Finding the biaxial strain in the (0001) plane at which FeRuBi2O6 (R3) reaches the wanted mean nearest-neighbour distance

The task was to find, by calculation with PBEsol in VASP, the biaxial strain in the (0001) plane at which FeRuBi2O6 (R3) has a mean nearest-neighbour distance of 2.0609 Å within 0.0006 Å. I should say that runs are possible at -1.5, -1, -0.5 and 0 % and at nothing in between.

At -1.5 %, the first calculation gave 2.0573 Å. Up to now the value is too low. It is known that stretching a crystal usually moves its atoms apart. Following that, the search moves on to -0.5 %, where the result is 2.0648 Å. Going by a straight line through the last two points, the target should be reached near -1.02 %. The nearest available setting, -1 %, gave 2.0608 Å. This result is close enough to 2.0609 Å, so no further runs are needed. The search took three runs in total.